Adjusting the biaxial strain in the (001) plane to set the volume per atom of SrTa2Bi2O9 (I4/mmm)

The aim was to find the biaxial strain in the (001) plane that brings the volume per atom of SrTa2Bi2O9 (I4/mmm) to 13.286 Å³, within a tolerance of 0.030 Å³, on the basis of r2SCAN calculations carried out in VASP 6.6.1. Runs can be carried out only at -3, -2, -1 and 0 %, with no intermediate settings.

A first calculation at 0 % gives a value of 13.493 Å³. So far the value is too high. It is known that stretching a crystal usually gives it more volume, and the search therefore continues with -1 %, for which we obtain 13.365 Å³. The linear estimate based on the last two runs is about -1.6 %, and the closest setting that can be used, -2 %, gives 13.236 Å³. The search ends without a setting inside the tolerance. The neighbouring settings -2 % and -1 % give results on either side of 13.286 Å³, and of these, -2 % is the closer, with 13.236 Å³. Linear interpolation between the two gives about -1.6 % for the target.